This section seeks the biaxial strain in the (0001) plane that brings the band gap of ScGa2InO6 (P-3m1) to 3.705 eV within 0.020 eV, using a series of HSE06 calculations in VASP. Prior to these calculations, all structures were relaxed with PBEsol. The set of settings at which calculations were possible is limited to -2, -1, 0, +1 and +2 %.

The starting point is 0 %, for which the calculation returns 3.813 eV. Being too high, the first value calls for a second run, since the appropriate direction cannot be inferred from one result. At -1 %, the value is 3.934 eV. A straight line through the last two results reaches the target at about +0.9 %. The nearest available setting is +1 %, which gives 3.700 eV. With this result inside the tolerance, the search is complete after three runs.